The aim is to find which of 11 crystals that contain niobium has a transverse speed of sound of 3.41 km/s, to within 0.10 km/s. The transverse speed of sound is calculated for one candidate at a time with MACE-MPA-0 in MACE.

Earlier calculations give the following values of volume per atom for the candidates.

```
candidate,volume per atom (Å³)
MgNb2O6 (C2/m),12.99
SrSc2NbO6 (Pmc2_1),12.26
ZrNb2WN4 (P3m1),11.05
HfTaNbSi6 (P2),15.06
Nb2W3 (Fmmm),16.84
TaNb (CsCl type),18.27
Li2TaNbO6 (Pmm2),13.00
NbCo2Ru (P4/mmm),13.08
Nb4CN3 (Fmm2),11.08
NbSi2 (P6_222),14.68
TiTaNb2 (P4mm),17.95
```

Among crystals that contain niobium, a larger volume per atom has mostly gone with a lower transverse speed of sound in earlier results. This trend is used to choose which candidate to try.

Starting with ZrNb2WN4 gives a transverse speed of sound of 3.68 km/s. The result lies above the target. The next choice, Nb4CN3, has a larger volume per atom of 11.08 Å³ and gives 4.17 km/s. The rule of thumb fails for Nb4CN3, whose result lies further from the target, so the volume per atom cannot be all that matters. The search continues from here. With the value above the target, a candidate with a larger volume per atom is needed, and Li2TaNbO6 (13.00 Å³) gives 3.29 km/s. Drawing a straight line through the two latest results gives a volume per atom of about 12.74 Å³. MgNb2O6, with 12.99 Å³, is the nearest of those remaining and gives 3.15 km/s. Contrary to expectation, MgNb2O6 takes the value further from the target, which shows that the volume per atom does not determine everything. The search goes on. With the value below the target, a candidate with a smaller volume per atom is needed, and SrSc2NbO6 (12.26 Å³) gives 3.46 km/s. This crystal is therefore the one being looked for.